Among 12 crystals of three elements, one with a mean nearest-neighbour distance of 2.069 Å (tolerance 0.030 Å) is sought. The mean nearest-neighbour distance is calculated candidate by candidate using PBEsol in the unnamed plane-wave code.

The mean atomic mass of each candidate is already known and is listed below.

\begin{tabular}{lr}
\hline
candidate & mean atomic mass (u) \\
\hline
Gd2BiO2 (I4/mmm) & 111.10 \\
TiSiC (I-4m2) & 29.32 \\
Tl4Bi3Sb (I4/mmm) & 195.78 \\
SnSiO4 (P2\_1/c) & 35.13 \\
Zr4Bi4C (I4/mmm) & 134.76 \\
SnSiO4 (Pnc2) & 35.13 \\
LaSbO3 (R3m) & 61.73 \\
NbNF (Cmmm) & 41.97 \\
SiGe3C2 (P6\_3/mmc) & 45.00 \\
Ga2SiS (I-42d) & 49.90 \\
V3W4N7 (P3m1) & 70.45 \\
ZrNi4Sn (F-43m) & 74.12 \\
\hline
\end{tabular}

The choice is guided by earlier results for crystals of three elements: in these, the mean nearest-neighbour distance is mostly larger where the mean atomic mass is higher. The search starts with V3W4N7, which gives 2.110 Å. This is too high, so a crystal with a lower mean atomic mass is tried next: LaSbO3, whose mean atomic mass is 61.73 u. It gives 2.048 Å. This is the crystal being sought, so the search ends here.